## Screening of crystals of space group I4mm for a set formation energy

Which of 13 crystals of space group I4mm has a formation energy of -1.59 eV/atom, within 0.07 eV/atom? The formation energy is calculated with rVV10 in the unnamed code, one candidate at a time.

For the candidates, earlier calculations provide the volume per atom listed here.

| candidate | volume per atom (Å³) |
|---|---|
| ZnCd3O4 | 13.758 |
| HfPtPbO4 | 14.733 |
| Ga4BiSb3 | 27.360 |
| ZnCdPb2O4 | 18.083 |
| SrPb3O4 | 19.901 |
| CdAuSb3 | 27.534 |
| Mg5CdPb6O12 | 18.214 |
| SnPb3O4 | 20.252 |
| HfPdPbO4 | 14.330 |
| CdAgSb3 | 27.230 |
| Cd3PbO4 | 17.343 |
| HfNiPbO4 | 13.110 |
| Zr4Ti4Ag3Au | 19.522 |

Earlier results for crystals of space group I4mm show that those with a larger volume per atom mostly have a higher formation energy, and this guides the choice.

1. Starting with Cd3PbO4, the formation energy comes out as -0.95 eV/atom.
2. HfNiPbO4 follows, as its volume per atom of 13.110 Å³ is smaller and the last result was too high. The result is -1.95 eV/atom.
3. A straight line through the last two results puts the target at a volume per atom of about 14.634 Å³. Of those left, HfPtPbO4 comes nearest (14.733 Å³), and it gives -1.58 eV/atom.

The search is complete, since this crystal's result is within the tolerance.